The aim is to find the thickness of a hydrogen-capped film with (111) faces at which the electron affinity of Ge (diamond) reaches 3.40 eV, within 0.01 eV, using LDA calculations in CP2K 2026.2. We can run the calculations at 6.6, 9.8, 13.1 and 16.4 Å, and at no other settings.

The search begins at 16.4 Å, which gives 3.43 eV.

Starting from an end setting gave a result that is too high. The search therefore proceeds in the one direction left open, to 13.1 Å, where the result is 3.41 eV. The search is complete after two runs, since the value meets the tolerance.